Among 15 crystals of three elements, we look for one with a band gap on the k-point mesh of 1.8 eV within 0.1 eV. PBE+U calculations in VASP 6.6.1 handle one candidate after the other. Zero stands for any gap under 0.1 eV.

The table below shows the formation energy of each candidate, as found in earlier calculations.

```
candidate            formation energy (eV/atom)
K2V4O9 (C2/m)                             −2.45
GdRuSi3 (Pm-3m)                           −0.48
Ga4Ni2O9 (Pbam)                           −1.64
Cr2Sn2O7 (I4_1/amd)                       −1.83
FeCuF4 (Pbcn)                             −2.18
Gd2FeC4 (Ibam)                            −0.23
GdTl9Te6 (I4/m)                           −0.64
Tl2CoO4 (Cmcm)                            −1.07
Eu2SiO4 (P2_1/c)                          −3.38
Fe2As2O7 (C2/m)                           −1.69
EuGaPt (Pnma)                             −0.85
RbGd2Si4 (Ima2)                           −0.19
BeFe5O8 (F-43m)                           −1.79
LiCrF4 (C2/c)                             −3.08
MnI2O7 (Cmcm)                             −1.05
```

The search draws on a trend from earlier results: crystals of three elements with a higher formation energy mostly have a smaller band gap on the k-point mesh.

1. First, we calculate FeCuF4 and obtain 0.3 eV.
2. To raise the value, the next candidate is Eu2SiO4, with a lower formation energy of −3.38 eV/atom. It gives 1.8 eV.

This crystal meets the target, and the search ends.